Finding the strain along [1-100] under uniaxial stress that gives GaIn3Se4 (P3m1) a chosen mean nearest-neighbour distance

The task is to find the strain along [1-100] under uniaxial stress at which the mean nearest-neighbour distance of GaIn3Se4 (P3m1) reaches 2.607 Å, within 0.001 Å. We answer this with PBE+D3(BJ) calculations in VASP 6.6.1. Runs are limited to -1.5, -1, -0.5 and 0 %, and no other setting can be chosen.

Our first setting is 0 %. The result is 2.616 Å.

So far the result is too high, and stretching a crystal usually moves its atoms apart. The search therefore moves to -0.5 %, on the side that corrects this, and obtains 2.613 Å.

From a straight line through the last two points, the target should lie near -1.50 %. The nearest setting we can use is -1.5 %, and it gives 2.607 Å.

Since this is close enough to 2.607 Å, within the tolerance, no further runs are needed. The search took three runs in total.

The following table gives each run from the steps above, in the order in which they were made.

| strain (%) | mean nearest-neighbour distance (Å) |
|---|---|
| 0 | 2.616 |
| -0.5 | 2.613 |
| -1.5 | 2.607 |